A target minimum direct gap among crystals that contain aluminium

We have 8 crystals that contain aluminium and want the one whose minimum direct gap is 3.660 eV, within 0.100 eV. Each candidate gets its own PBE+D3 calculation in GPAW, one after another. The geometries used here come from an earlier relaxation with r2SCAN+D3(BJ). Each candidate's mean atomic mass is already available, as listed here:

| candidate | mean atomic mass (u) |
|---|---|
| AlB7P8 (Fmm2) | 21.90 |
| AlB3N4 (Imm2) | 14.43 |
| AlB7N8 (Fmm2) | 13.42 |
| AlB7As8 (Fmm2) | 43.88 |
| Al8Te3Se3S2 (Pm) | 56.23 |
| AlB3N4 (C2/m) | 14.43 |
| AlB7N8 (Cm) | 13.42 |
| Al6Te2Se3S (Cm) | 57.17 |

What guides the choice is a trend in earlier results for crystals that contain aluminium: where the mean atomic mass is higher, the minimum direct gap is mostly smaller. Our first pick is AlB7P8. It comes out at 0.736 eV. We're below the target, so we pick AlB7N8 (Fmm2), whose mean atomic mass of 13.42 u is lower. That gives 3.683 eV. The result for AlB7N8 (Fmm2) is 3.683 eV, close enough to 3.660 eV, and that took two runs in total.